The search covers 9 aluminium-doped crystals that contain oxygen. The goal is a change in volume per atom of -1.9 % within 0.1 %, calculated for each candidate in turn with r2SCAN+rVV10 in the unnamed code. The table below lists the distance to the site's neighbours of each candidate, taken from earlier calculations.

```json
[
  {"candidate": "Y2ZnNiO6", "crystal structure": "R-3", "defect": "Al-doped, cell of 40 atoms", "mean distance to neighbours (Å)": 1.902},
  {"candidate": "Pt2Bi2O7", "crystal structure": "Fd-3m", "defect": "Al-doped, cell of 44 atoms", "mean distance to neighbours (Å)": 1.951},
  {"candidate": "ScGa2InO6", "crystal structure": "R3", "defect": "Al-doped, cell of 40 atoms", "mean distance to neighbours (Å)": 1.971},
  {"candidate": "GaAgO2", "crystal structure": "Pna2_1", "defect": "Al-doped, cell of 32 atoms", "mean distance to neighbours (Å)": 1.761},
  {"candidate": "Cd2SnO4", "crystal structure": "Pbam", "defect": "Al-doped, cell of 28 atoms", "mean distance to neighbours (Å)": 1.952},
  {"candidate": "Bi2SeO2", "crystal structure": "I4/mmm", "defect": "Al-doped, cell of 25 atoms", "mean distance to neighbours (Å)": 1.824},
  {"candidate": "Mg3ZnO4", "crystal structure": "Pm-3m", "defect": "Al-doped, cell of 64 atoms", "mean distance to neighbours (Å)": 1.945},
  {"candidate": "Ca2Ga2O5", "crystal structure": "Ima2", "defect": "Al-doped, cell of 36 atoms", "mean distance to neighbours (Å)": 1.931},
  {"candidate": "MgZn2Hg3O6", "crystal structure": "P3m1", "defect": "Al-doped, cell of 36 atoms", "mean distance to neighbours (Å)": 1.805}
]
```

Among aluminium-doped crystals that contain oxygen, those with a larger distance to the site's neighbours mostly have a smaller change in volume per atom in earlier results, and this guides our choice.

First you compute Al-doped GaAgO2 and get -0.7 %.

That is too high, so the next candidate has a larger distance to the site's neighbours: Al-doped Bi2SeO2, with 1.824 Å. It gives -1.3 %.

A straight line through the last two results puts the target at a distance to the site's neighbours of about 1.887 Å. Of the candidates left, Al-doped Y2ZnNiO6 comes nearest with 1.902 Å, and it gives -0.9 %.

Al-doped Y2ZnNiO6 goes against the rule of thumb and takes the value further from the target. Clearly the distance to the site's neighbours alone does not decide, and you carry on. To bring the value down, you take Al-doped ScGa2InO6, with a larger distance to the site's neighbours (1.971 Å), and obtain -1.9 %.

That matches the target of -1.9 %, and the search ends after four runs.